For ZnCdSe2 (Cm), the aim is a minimum direct gap of 1.546 eV, within 0.040 eV. The question is what thickness of a film with (010) faces gets there, and PBEsol calculations in VASP 6.6.1 answer it. Not every setting is open to calculation. Runs can be carried out at 4.1, 6.2, 8.3 and 10.3 Å only.

The search opens at 8.3 Å, with a result of 1.733 eV. This lies above the target. A second run at 4.1 Å is needed to find the direction, and it gives 2.391 eV. The last step went the wrong way, so the next run is on the other side, at 10.3 Å. It gives 1.563 eV. That meets the target within the tolerance, so no further runs are needed.